The question here is which biaxial strain in the (010) plane brings the volume per atom of AlGa3P4 (Cm) to 21.084 Å³, within 0.050 Å³. We answer it with SevenNet-0 calculations in SevenNet. Runs are possible at -2, -1, 0, +1 and +2 %, and at no other settings.

The first run, at 0 %, gives 20.877 Å³. With the current value too low, we can use a simple physical fact. Stretching a crystal usually gives it more volume. Following this, the search moves to +2 % and obtains 21.343 Å³. On a straight line through the last two points, the target sits at about +0.9 %. The closest setting available is +1 %, with a result of 21.105 Å³. At +1 % the value is 21.105 Å³, close enough to 21.084 Å³. The search took three runs.